# Which of the crystals that contain cobalt has the wanted transverse speed of sound

Among 12 crystals that contain cobalt, one with a transverse speed of sound of 3.269 km/s, within 0.060 km/s, is sought. Calculations with PET-OMat-S in UPET are run one candidate at a time. Earlier calculations give the volume per atom of each candidate. The table lists these values.

| candidate | structure | volume per atom (Å³) |
|---|---|---|
| Co2PdIrSi4 | Pm | 13.2 |
| Al2CoCu | P2_1 | 12.7 |
| Mn2CoNi | P4/mmm | 12.0 |
| Co2Ni2PdPt3 | Amm2 | 13.3 |
| TaCo6W | P4/mmm | 11.8 |
| Hf3Co3SiGe2 | P-62m | 14.9 |
| FeCo2Pd2 | R3m | 13.0 |
| CrCo2 | I4/mmm | 10.7 |
| CoRuSi | half-Heusler | 13.8 |
| CoO | rock salt | 9.9 |
| CoCu2Ag | R-3m | 13.2 |
| Fe8Co4NiPd3 | Pmm2 | 12.3 |

For crystals that contain cobalt, earlier results link the volume per atom and the transverse speed of sound. A larger volume per atom mostly means a lower transverse speed of sound. The choice of candidates follows this rule. The first candidate is FeCo2Pd2. Its transverse speed of sound comes out at 1.666 km/s. Too low. A crystal with a smaller volume per atom is next. CoO has 9.9 Å³ and gives 3.308 km/s. This matches the target of 3.269 km/s. The search stops with this crystal.